For Pt4Si3Ge (Pm), I want the strain along [100] under uniaxial stress that puts the mean nearest-neighbour distance at 2.4417 Å, within 0.0006 Å. The runs use PET-OMat-S in UPET. The available settings are -2.4, -1.2, 0, +1.2 and +2.4 %, and I have no runs between them.

I start at 0 %, which gives 2.4434 Å. The last result was too high. Since stretching a crystal usually moves its atoms apart, the target lies toward -2.4 %, and that run gave 2.4391 Å.

From a straight line through the last two points, the target should lie at about -0.9 %. The closest setting I can use is -1.2 %, and it gives 2.4406 Å. The search ends without a match. The target, 2.4417 Å, falls between the results for the neighbouring settings -1.2 % and 0 %, and neither result is within the tolerance. My best run is -1.2 %, with 2.4406 Å. A linear estimate between the two gives about -0.7 %.